### Crystals of the NiAs type: search for a given bulk modulus

Goal: find among 8 crystals of the NiAs type a crystal whose bulk modulus is 65 GPa, within 1 GPa. Each candidate was calculated separately with rev-vdW-DF2 in VASP. Each candidate's volume per atom had been calculated earlier. These values are given below.

| candidate | volume per atom (Å³) |
|---|---|
| PbSe | 29.71 |
| CdSe | 23.46 |
| GeSe | 22.95 |
| InN | 13.22 |
| SnS | 24.87 |
| SnSe | 27.68 |
| CuTe | 20.55 |
| PbS | 26.79 |

Earlier results had shown that, for crystals of the NiAs type, the volume per atom and bulk modulus mostly move in opposite directions, a larger volume per atom going with a lower bulk modulus. This informed the choice.

A first calculation for InN gave 155 GPa. This was too high, so a crystal with a larger volume per atom came next: SnS, whose volume per atom is 24.87 Å³. It gave 50 GPa. Joining the last two results by a straight line gave a volume per atom of about 23.21 Å³. We took CdSe, the nearest remaining candidate at 23.46 Å³, and got 65 GPa. The result was within the tolerance, and the search ended with this crystal.